**The shear modulus of crystals of space group Pm-3m and the selection of a candidate**

To find which of 11 crystals of space group Pm-3m reaches a shear modulus of 16.29 GPa within 1.00 GPa, the candidates are calculated one by one with PBEsol in Quantum ESPRESSO.

Listed in the following table is the mean nearest-neighbour distance of each candidate, as obtained in earlier calculations.

```
candidate  mean nearest-neighbour distance (Å)
Rb4Br3F                                  3.331
Sb                                       3.061
RbNa3Br4                                 3.132
CsNa3Cl4                                 3.085
Y4Se3S                                   2.817
Sc4AsP3                                  2.645
Rb4I3Br                                  3.599
Ca4SeS3                                  2.846
Sr3GeSe4                                 3.038
Hg3PbF8                                  2.425
Ca3AsI3                                  3.070
```

Within crystals of space group Pm-3m, earlier results show that the shear modulus is mostly lower where the mean nearest-neighbour distance is larger. This tendency guides the selection.

A first calculation for Sb yields 23.92 GPa. To bring the value down, the next candidate is RbNa3Br4, whose mean nearest-neighbour distance is larger at 3.132 Å. The result is 9.52 GPa. Linear estimation from the last two results gives a mean nearest-neighbour distance of about 3.099 Å. Of the remaining crystals, CsNa3Cl4, at 3.085 Å, lies nearest, and it yields 9.73 GPa. To bring the value up, the next candidate is Ca3AsI3, whose mean nearest-neighbour distance is smaller at 3.070 Å. The result is 20.63 GPa. Taken together, the four runs narrow the expected mean nearest-neighbour distance of the wanted crystal to the range between 3.070 Å and 3.085 Å, with 16.29 GPa as the aim. None of the candidates not yet tried lies in that range, so the search stops here. The closest value obtained was 20.63 GPa, for Ca3AsI3.